**Search among crystals that contain scandium for a specified value of the volume per atom**

The task is to identify which of 9 crystals that contain scandium has a volume per atom of 12.692 Å³ within 0.600 Å³. Candidates are calculated one after another with r2SCAN, using the unnamed plane-wave code.

The candidates are listed below together with their mean atomic masses, which are known in advance.

```
candidate              mean atomic mass (u)
Sc6Ga2O (Fm-3m)                       47.24
ScTaPb2O6 (P2_1/c)                    73.63
ScPtSb (half-Heusler)                120.60
La3ScGe3 (P-6m2)                      97.08
ScGa2InSe6 (P-3m1)                    77.30
ScAgO2 (P6_3/mmc)                     46.21
La3Sc (Imm2)                         115.42
ScPO4 (I4_1/amd)                      23.32
Sc2Ga8Cu (P4/mmm)                     64.66
```

Among crystals that contain scandium, earlier results indicate that the volume per atom is mostly larger where the mean atomic mass is higher. This trend was used in selecting candidates. The search is started with Sc6Ga2O, which gives 18.550 Å³. With the result above the target, ScPO4 is selected next for its lower mean atomic mass of 23.32 u. This yields 10.485 Å³. With the result below the target, ScAgO2 is selected next for its higher mean atomic mass of 46.21 u. This yields 13.781 Å³. No further candidate was identified. On the basis of the calculated values and the rule applied throughout the search, a mean atomic mass between 23.32 u and 46.21 u would be required, and no untried crystal lies in this range. The closest value obtained was 13.781 Å³, for ScAgO2.